Here we search 10 crystals that contain tellurium for an effective electron mass of 1.02 mₑ, allowing 0.04 mₑ either way. Every calculation is an LDA run in VASP 6.6.1, made for one candidate before moving on.

From earlier calculations, the band gap of each candidate is already known, as listed below.

```
candidate            band gap (eV)
ZrHfTeSO2 (P2_1)             1.594
Zn3Be2Te4Se (Imm2)           1.545
Li4TeSeO6 (P1)               3.096
Zn5HgTe6 (P3m1)              0.489
Mg2ZnHg3Te6 (Cm)             0.357
YAgTe2 (I-42d)               1.471
KTlTeCl6 (P4_2/mmc)          2.120
Zn3CdTe2Se2 (Pm)             0.563
MgZnCdTe3 (Imm2)             1.274
Zn5Te4S (R3m)                0.455
```

Previous results for crystals that contain tellurium suggest that a larger band gap generally accompanies a larger effective electron mass. The choice of candidate is guided by this.

Starting with Mg2ZnHg3Te6, the calculation gives 0.04 mₑ. Since the value is too low, we choose KTlTeCl6, with a larger band gap of 2.120 eV, and obtain 0.42 mₑ. The target has not been reached, and so the next choice is Li4TeSeO6, with a larger band gap (3.096 eV). This gives 1.03 mₑ. So this is the crystal we were seeking, and no further candidates need be examined.